I searched for the biaxial strain in the (001) plane at which the volume per atom of W2MoO9 (Cmmm) comes to 15.5 Å³, with a tolerance of 0.1 Å³, running PET-MAD-S 1.6 in UPET. Keep in mind that I can only compute at -2, -1, 0, +1 and +2 %.

First I tried -2 %. That gives 14.3 Å³. So far the value is too low. We know that stretching a crystal usually gives it more volume, so the next setting I tried was -1 %. It gave 14.6 Å³.

From a linear estimate on the last two runs, the target should be at about +2.0 %. I went with +2 %, the nearest option, and it gives 15.5 Å³. Since this is within the tolerance, I ended the search here.